Candidates come from a set of 11 crystals of four elements, and SevenNet-l3i5 calculations in SevenNet 0.13.0 give the maximum zone-centre phonon frequency without LO shift of each in turn until one reaches 602.7 cm⁻¹, within 20.0 cm⁻¹.

The following table lists the mean nearest-neighbour distance for each candidate, taken from earlier calculations.

```
candidate   structure  mean nearest-neighbour distance (Å)
Hf2SiGeO8        Pmmm                                 1.91
Bi2SCl2O        P-4m2                                 2.78
TaWMo2As4       P-6m2                                 2.45
ScInSi2O7          C2                                 1.73
Fe2RuBiO6          R3                                 2.05
Sr2TiTaSe6     P4/mmm                                 2.71
In6SbAs2P3      P-4m2                                 2.64
MgZnGe2O6          R3                                 1.92
Al6CoNiCu4       P2/m                                 2.47
ScNbPb2O6        Pmm2                                 2.06
Cd2NiAuPb2       F222                                 2.89
```

Earlier results for crystals of four elements show that those with a larger mean nearest-neighbour distance mostly have a lower maximum zone-centre phonon frequency without LO shift. This guides the choice of the next candidate. First, we calculate TaWMo2As4 and obtain 264.1 cm⁻¹. Too low, so we turn to Hf2SiGeO8, whose mean nearest-neighbour distance of 1.91 Å is smaller. It gives 798.3 cm⁻¹. A straight line through the last two results puts the target at a mean nearest-neighbour distance of about 2.11 Å. Of the remaining candidates, ScNbPb2O6 comes nearest (2.06 Å) and gives 694.7 cm⁻¹. No untried candidate has mean nearest-neighbour distance between 2.06 Å and 2.45 Å, which is where the results and the search rule place the wanted crystal. The search therefore ends here. The closest value comes from ScNbPb2O6, with 694.7 cm⁻¹.